# Locating the target effective hole mass in a screen of crystals of four elements

Using WC in SIESTA, we calculate the effective hole mass of 10 crystals of four elements one by one until one reaches 1.157 mₑ within 0.090 mₑ. Earlier calculations give the following band gap for the candidates:

\begin{tabular}{lr}
\hline
candidate & band gap (eV) \\
\hline
Mg2ZnGeO4 (R3m) & 1.72 \\
CaMgNCl (I-4m2) & 1.36 \\
Mg3Zn3Cd2O8 (Cm) & 0.62 \\
Sr3HfTi2O9 (P-3m1) & 2.20 \\
AlGa6As3P4 (R3m) & 0.96 \\
Li2HgSiSe4 (I-42m) & 1.36 \\
Be2HgTe2Se (I-4m2) & 0.85 \\
Al5Sb3AsP (Cm) & 0.78 \\
TaNbAl2O8 (Cm) & 3.54 \\
Sr2ScTaO6 (Pmm2) & 1.25 \\
\hline
\end{tabular}

Among crystals of four elements, a larger band gap has mostly gone with a larger effective hole mass in earlier results, and the choice follows this.

TaNbAl2O8 comes first and gives 2.734 mₑ.

The result is above the target, so the next candidate has a smaller band gap. Mg2ZnGeO4, at 1.72 eV, gives 2.362 mₑ.

Too high. We move to a smaller band gap and take Mg3Zn3Cd2O8 (0.62 eV), which gives 0.796 mₑ.

A straight line through the last two results puts the target at a band gap of about 0.87 eV. Of the remaining candidates, Be2HgTe2Se comes nearest (0.85 eV) and gives 0.220 mₑ.

The result for Be2HgTe2Se runs against the rule of thumb, showing that band gap is not the only factor. We continue. Since the value is too low, we pick CaMgNCl, whose band gap is larger at 1.36 eV. The result is 1.124 mₑ.

With the target, 1.157 mₑ, met, this is the crystal sought. The search ends after five runs.